BeCu (CsCl type): setting the maximum zone-centre vibration frequency by share of Be replaced by Zn

At which share of Be replaced by Zn does the maximum zone-centre vibration frequency of BeCu (CsCl type) reach 431.72 cm⁻¹, within 10.00 cm⁻¹? Calculations with PET-OMAD-S in UPET 0.3.1 answer this. Sampling is restricted to 0, 33.3, 66.7 and 100 %, with nothing in between.

A first calculation at 33.3 % returns 405.81 cm⁻¹.

Since the value is too low and a single run cannot tell the direction, 0 % is tried next, giving 436.59 cm⁻¹. This falls within the tolerance, so the search for 431.72 cm⁻¹ ends with two runs.